The target is a mean nearest-neighbour distance of 2.4792 Å for ZrPtSe2S2 (single layer), with a tolerance of 0.0006 Å. Runs with PBE in Quantum ESPRESSO are made at different values of the biaxial strain in its plane until it is met. The accessible settings are limited to 0, +0.8, +1.6 and +3.2 %.

At +1.6 %, the first calculation gives 2.4841 Å.

The value so far is too high. It is known that stretching a crystal usually moves its atoms apart. The next run therefore uses 0 %, which gives 2.4788 Å.

This lies within the tolerance of the target, and the search ends.

By interpolating between the runs, a value of precisely 2.4792 Å is expected near +0.121 %.